### CoPtSi2 (Pmc2_1): setting the density by biaxial strain in the (001) plane

For CoPtSi2 (Pmc2_1), runs with PBEsol in VASP 6.6.1 search for the biaxial strain in the (001) plane that brings the density to 9.87 g/cm³, within 0.01 g/cm³. Sampling is restricted to 0, +0.75, +1.5 and +2.25 %, with nothing in between.

The search begins at +0.75 %, with a result of 9.77 g/cm³.

The value so far is too low. Since stretching a crystal usually lowers its density, the next run moves to 0 %, which gives 9.86 g/cm³.

After two runs, 0 % gives 9.86 g/cm³, which meets the target of 9.87 g/cm³.